For SrCaZr2O6 (P4/mmm), find the pressure that gives a lattice parameter a of 4.0365 Å, to within 0.0070 Å. You compute each setting with PET-OMAD-S in UPET. For this task, you pick your runs from 0, 5, 10, 15 and 20 GPa and from nothing else.

Run one uses 0 GPa and returns 4.1116 Å.

So far the result is too high. We know that pressure usually shortens the lattice parameters. This tells us which side to search, and the next run uses 10 GPa, which gives 4.0362 Å.

That meets the target within the tolerance. The search ends here, after two runs.

Exactly 4.0365 Å corresponds to about 9.96 GPa, interpolated between the runs.